Task: among 11 films that contain yttrium, find one with an ionisation energy of 5.025 eV, within 0.070 eV. Each candidate is calculated in turn with PBE in Quantum ESPRESSO.

Earlier calculations give the band gap of each candidate. The table lists them.

| candidate | crystal structure | film | band gap (eV) |
|---|---|---|---|
| YInN2(11-20) | R-3m | 3.4 Å | 0.403 |
| YSc2AlN4(010) | C2/m | 8.0 Å | 0.966 |
| YN(001) | rock salt | 4.9 Å | 0.653 |
| LaYO3(11-20) | P3m1 | 5.7 Å | 2.439 |
| Lu2YSc3In3N9(010) | – | 7 Å, Lu at the surface | 1.192 |
| YAlGaN3(100) | P2_1 | 5.1 Å | 1.536 |
| YSc2InN4(100) | I-4m2 | 9.4 Å | 0.886 |
| Y2ScNbO7(010) | Cm | 4.8 Å | 3.178 |
| La2YSc3In3N9(010) | – | 7 Å, La at the surface | 1.229 |
| YScO3(100) | Pnma | 11.5 Å | 3.421 |
| YTeF(100) | P4/nmm | 8.1 Å | 1.332 |

The rule for films that contain yttrium is simple. A larger band gap mostly comes with a higher ionisation energy. So band gap guides the search.

The calculation for YSc2InN4(100) comes first. It gives an ionisation energy of 3.727 eV. The result is below the target. We pick a crystal with a larger band gap. This is LaYO3(11-20), at 2.439 eV. It gives 3.840 eV. Below the target. The next candidate, YScO3(100), has a larger band gap of 3.421 eV. It gives 5.865 eV. Draw a straight line through the last two results. It meets the target at a band gap of about 3.014 eV. So we try Y2ScNbO7(010), whose band gap is 3.178 eV. It gives 4.981 eV. This is the crystal we were looking for.